The task is to find the pressure at which the maximum zone-centre phonon frequency without LO shift of SnO2 (rutile) reaches 781.2 cm⁻¹, within 3.0 cm⁻¹. This is answered by calculations with PBEsol in VASP. A run may be performed at each of the settings 0, 4, 8 and 12 GPa, but at no other setting.

The initial calculation at 0 GPa yields 733.5 cm⁻¹.

The first run, at the extreme setting, gave a value that was too low, which leaves only one direction open. The run at 8 GPa comes next and yields 781.5 cm⁻¹. The target is thus met within the tolerance, and the search concludes after two runs.